## Among crystals that contain scandium, one crystal with the wanted effective electron mass

Calculations with r2SCAN in VASP are made for one candidate after another, to find which of 11 crystals that contain scandium has an effective electron mass of 0.217 mₑ within 0.030 mₑ. Before these calculations, the structures were relaxed with PBEsol, which is not the method used here.

Earlier calculations give the minimum direct gap of each candidate, listed below.

| candidate | structure | minimum direct gap (eV) |
|---|---|---|
| ScAl2N3 | I-4m2 | 2.96 |
| Sc2O3 | Ia-3 | 4.45 |
| LaScInN3 | I4mm | 0.53 |
| YScGaN3 | Cm | 2.17 |
| Y4Sc2GaInN8 | Cm | 1.32 |
| ScAl2InN4 | R3m | 2.90 |
| ScNbPb2O6 | Amm2 | 3.04 |
| Sc5InN6 | P2/m | 0.90 |
| LuScInN3 | I4mm | 0.84 |
| YSc3Ga3N7 | R3m | 1.72 |
| MgScGaO4 | R3m | 3.92 |

Earlier results for crystals that contain scandium show that those with a larger minimum direct gap mostly have a larger effective electron mass. This guides the choice of candidates.

The search begins with ScAl2N3. Its effective electron mass is calculated as 0.477 mₑ.

This is too high, so a crystal with a smaller minimum direct gap is taken next: YSc3Ga3N7, whose minimum direct gap is 1.72 eV. It gives 0.408 mₑ.

As the value is above the target, Sc5InN6 is tried next, having a smaller minimum direct gap (0.90 eV). It yields 0.308 mₑ.

The value lies above the target. The next candidate has a smaller minimum direct gap: LaScInN3, at 0.53 eV, which gives 0.205 mₑ.

This lies within the tolerance of the target, and the crystal is the one looked for. The search ends after four runs.